Target minimum direct gap for AlN (wurtzite): scan of thickness of a film with (10-10) faces

Calculations with PBEsol in VASP determine the thickness of a film with (10-10) faces that brings the minimum direct gap of AlN (wurtzite) to 2.771 eV within 0.010 eV. Calculations can be run at 8.1, 10.8, 13.5 and 16.2 Å and at no other settings.

The first run, at 13.5 Å, gives 2.846 eV. The value is too high, and the direction is not yet known. A second run at 16.2 Å gives 2.893 eV.

The step went the wrong way. Reversing to 8.1 Å gives 2.652 eV. The target lies between the results at 8.1 Å and 13.5 Å, so next 10.8 Å: 2.764 eV. The search is complete after four runs, as this result lies within tolerance.